Calculations with PBEsol in the unnamed plane-wave code were run one candidate at a time to find which of 14 crystals of space group Pmmn gives a Debye temperature of 474 K within 20 K.

Previously calculated volumes per atom of the candidates are listed below.

```
candidate  volume per atom (Å³)
Ta2O5                    13.781
CuAg                     14.188
CuIr                     13.011
V2O5                     12.709
KV2O5                    14.291
YScN2                    12.746
Ag2SiO3                  12.604
NiPtGe                   13.668
RuC2                      9.246
Nb2O5                    13.901
VNi4Mo                   11.434
LiAgCl2                  18.560
ScZrN2                   11.448
NaAgCl2                  21.019
```

Among crystals of space group Pmmn, earlier data showed volume per atom and Debye temperature mostly moving in opposite directions: a larger volume per atom usually meant a lower Debye temperature. Candidates were picked accordingly.

1. The first candidate was NaAgCl2, with a Debye temperature of 205 K.
2. Too low. The next candidate, LiAgCl2, had a smaller volume per atom (18.560 Å³) and gave 221 K.
3. The value was below the target. KV2O5 followed, with a smaller volume per atom of 14.291 Å³, and yielded 410 K.
4. By linear estimate, the target corresponded to a volume per atom of about 12.845 Å³. YScN2 was the closest remaining match at 12.746 Å³ and gave 722 K.
5. A straight-line estimate through the two latest results pointed to a volume per atom near 13.974 Å³. Among the candidates left, Nb2O5 (13.901 Å³) was closest. Its result was 482 K.

The result met the target of 474 K within the tolerance, so this was the crystal being sought.